The question is at which pressure the volume per atom of ZrHfO4 (Pc) reaches 11.32 Å³, within 0.02 Å³. Calculations with PET-OMAD-S in UPET 0.3.1 answer it. The available settings are limited to 0, 1.5, 3 and 4.5 GPa.

The search starts at 0 GPa. The result is 11.47 Å³. The last value was too high. It is known that pressure lowers the volume per atom. We therefore try 3 GPa. With this setting the result is 11.21 Å³. A linear estimate from the last two runs puts the target near 1.7 GPa. The closest setting that can be used is 1.5 GPa. The run there gives 11.32 Å³. The result falls inside the tolerance. The search is complete.

The following table collects every run described so far. The rows follow the order of the calculations.

```
pressure (GPa)  volume per atom (Å³)
0                              11.47
3                              11.21
1.5                            11.32
```